This record follows a search for the strain along [100] under uniaxial stress that brings the mean nearest-neighbour distance of Pd2Pt2Si3Ge (Pm) to 2.4251 Å, within 0.0007 Å. All runs used r2SCAN in VASP 6.6.1. Results can be looked up for the settings -3.6, -2.4, -1.2 and 0 %, but not for any intermediate setting.

Starting at −3.6 %, we obtain 2.4200 Å.

Given that the value is too low and that stretching a crystal usually moves its atoms apart, the appropriate next setting is −1.2 %. It yields 2.4296 Å.

Drawing a straight line through the last two results, we expect the target at about −2.3 %. The run at −2.4 %, the nearest setting we can use, gives 2.4247 Å.

With this result the target of 2.4251 Å is met, and the search ends.